Which biaxial strain in the (0001) plane gives Si5Ge3 (P3m1) a minimum direct gap of 1.17 eV, within 0.01 eV? Runs with G0W0@PBE in VASP settle it. The crystal structures were relaxed beforehand with PBEsol. The available settings are -1.5, -1, -0.5 and 0 %, and no others can be run.

The first run, at -0.5 %, gives 1.26 eV. That is too high, and one run does not show which way to go. A second run at 0 % gives 1.17 eV. Close enough to the target. Search finished after two runs.